Which of these 9 crystals that contain silicon has a minimum direct gap of 1.21 eV, within 0.10 eV? We calculate the minimum direct gap one candidate at a time, using WC in ABINIT 10.8.3. Before these calculations, the structures were relaxed with r2SCAN. Candidates and their known mean atomic mass:

```
candidate      structure  mean atomic mass (u)
MgSiSb2O8           Amm2                  35.3
ZnCu2SiSeS3           Cm                  49.5
SiO2                P2_1                  20.0
Si3Ge             Pmc2_1                  39.2
Si3SnO8             C2/m                  27.6
SiGeO4              Cmmm                  27.5
Sc2Si2O7           Fd-3m                  23.5
MgSiP2O8            Amm2                  20.2
SiC          zinc blende                  20.0
```

The choice follows a trend seen in earlier results. For crystals that contain silicon, those with a higher mean atomic mass mostly have a smaller minimum direct gap.

Start: Sc2Si2O7, with a minimum direct gap of 3.83 eV. Too high. Next is a crystal with a higher mean atomic mass: Si3Ge, at 39.2 u. It gives 0.31 eV. The last two results, on a straight line, point to a mean atomic mass of about 35.2 u. MgSiSb2O8 (35.3 u) is nearest and gives 1.26 eV. This is the crystal in question, and the search is done.